**A screen of crystals that contain potassium for a chosen bulk modulus**

To find which of 12 crystals that contain potassium reaches a bulk modulus of 65 GPa within 6 GPa, the candidates are calculated in turn with MACE-MPA-0 in MACE 0.3.16.

The following table gives the formation energy of the candidates, as obtained in earlier calculations.

```
candidate          formation energy (eV/atom)
K5Sr2P3 (Fmmm)                         -0.489
K2TaAsO6 (Fm-3m)                       -2.102
K3Sr (Cu3Au type)                       0.104
KGaO2 (R-3m)                           -1.816
KLiTa2S6 (Cmmm)                        -0.886
KTlI2 (P4/mmm)                         -1.156
KNaTaAsO6 (F-43m)                      -2.113
KLaRu2O6 (P4/mmm)                      -1.842
RbK2AuO (P4/mmm)                       -0.778
KSrNbPO6 (F-43m)                       -2.345
KNaPt4Se3S3 (Cm)                       -0.623
CsKNa2Au4 (Pmmm)                       -0.264
```

In earlier results for crystals that contain potassium, the bulk modulus mostly falls as the formation energy rises, so that a higher formation energy goes with a lower bulk modulus. The candidates are chosen accordingly.

The search begins with K5Sr2P3, which gives 21 GPa.

Because the value is too low, the search turns to KLiTa2S6, which has a lower formation energy (-0.886 eV/atom). The calculation gives 65 GPa.

This crystal is the one that was looked for, so the search ends here.